## Locating the pressure at which Sc5C3N (P6_3mc) attains a prescribed lattice parameter c

We ask what pressure brings the lattice parameter c of Sc5C3N (P6_3mc) to 22.58 Å, allowing a deviation of 0.02 Å. The answer is sought through calculations with PBEsol in VASP 6.6.1. The calculations, however, can be carried out only at the settings 0, 1.5, 3 and 6 GPa, and the answer must therefore be sought among these values.

A first calculation at 0 GPa yields 22.96 Å. It is known that pressure usually shortens the lattice parameters. With the current value too high, this fixes the side on which the search must continue, and the run with 1.5 GPa returned 22.87 Å. Taking the last two results as lying on a straight line gives an estimate of about 6.3 GPa for the target. The closest setting available is 6 GPa, where the calculation gives 22.59 Å. This lies within the tolerance, and the search ends here.